Goal: find the thickness of a film with (010) faces at which Al3CoRhRu (Amm2) has a mean nearest-neighbour distance of 2.4916 Å, give or take 0.0005 Å. Method: r2SCAN in the unnamed code. For this check, the available settings are 4.1, 6.2, 8.3 and 10.3 Å, so the answer has to come from one of those.

Starting at 6.2 Å gives 2.4975 Å. That's too high, and one run doesn't show which way to go, so the next is at 8.3 Å. It gives 2.4977 Å. The last step went the wrong way, so next is 4.1 Å, on the other side. It gives 2.4916 Å. This one is inside the tolerance, and the search ends with three runs.